On the biaxial strain in the (110) plane at which Ge (Ia-3) attains a set mean nearest-neighbour distance

For Ge (Ia-3), the biaxial strain in the (110) plane is varied until the mean nearest-neighbour distance equals 2.5032 Å within 0.0010 Å. All runs use PET-OMat-S in UPET. No settings other than -1.5, 0, +1.5 and +3 % are available for runs.

A first run at −1.5 % gives 2.4784 Å. So far the result is too low. It is known that stretching a crystal usually moves its atoms apart. The next setting was therefore 0 %, which gave 2.4849 Å. A linear estimate from the last two runs puts the target near +4.2 %. The closest setting available is +3 %, which gives 2.5034 Å. This is close enough to the target. The search was completed in three runs.

All runs described above are listed below in the order in which they were made.

| strain (%) | mean nearest-neighbour distance (Å) |
|---|---|
| −1.5 | 2.4784 |
| 0 | 2.4849 |
| 3 | 2.5034 |